We search among 12 crystals that contain lanthanum for one whose elastic constant C44 equals 117.6 GPa to within 3.0 GPa. Each candidate is calculated in turn, using PET-OMat-S in UPET 0.3.1. The table below lists, for each candidate, the mean nearest-neighbour distance obtained in earlier calculations.

<table>
<tr><th>candidate</th><th>structure</th><th>mean nearest-neighbour distance (Å)</th></tr>
<tr><td>LaCrSO2</td><td>P4/mmm</td><td>2.252</td></tr>
<tr><td>CsLaCl4</td><td>R-3m</td><td>2.970</td></tr>
<tr><td>La3InB</td><td>Pm-3m</td><td>2.886</td></tr>
<tr><td>LaAl</td><td>CsCl type</td><td>3.293</td></tr>
<tr><td>LaIn3</td><td>Cu3Au type</td><td>3.391</td></tr>
<tr><td>LaMnCrGe2</td><td>I-4m2</td><td>2.637</td></tr>
<tr><td>LaLuAl2O6</td><td>P-3m1</td><td>1.951</td></tr>
<tr><td>LaAlFe2O6</td><td>R3</td><td>2.005</td></tr>
<tr><td>LaRh5</td><td>P6/mmm</td><td>2.721</td></tr>
<tr><td>LaCoCuSi2</td><td>I-4m2</td><td>2.536</td></tr>
<tr><td>LaCdGe</td><td>P-6m2</td><td>2.894</td></tr>
<tr><td>La3MnBr3</td><td>Pm-3m</td><td>3.034</td></tr>
</table>

Earlier results for crystals that contain lanthanum show that those with a larger mean nearest-neighbour distance mostly have a lower elastic constant C44. This trend guides the choice of which candidate to try next.

Taking La3MnBr3 first, we obtain 13.7 GPa. Being below the target, the result points toward a smaller mean nearest-neighbour distance, so we calculate LaLuAl2O6 (1.951 Å) and find 115.7 GPa. Because this result meets the target of 117.6 GPa within the tolerance, this crystal is the one the search was after.